Determination of the pressure at which CO2 (rutile) attains a prescribed density

It is asked at which pressure the density of CO2 (rutile) reaches 1.97 g/cm³, within 0.02 g/cm³. The question is answered by calculations with SevenNet-l3i5+D3(BJ) in SevenNet 0.13.0. The settings open to calculation are restricted to 0, 1, 2 and 4 GPa.

The search is begun at 0 GPa, where 1.70 g/cm³ is obtained.

The value obtained so far is too low. Since pressure raises the density, the next run is made at 2 GPa, which gives 1.96 g/cm³. With this result the target of 1.97 g/cm³ is reached within the tolerance, and the search is ended.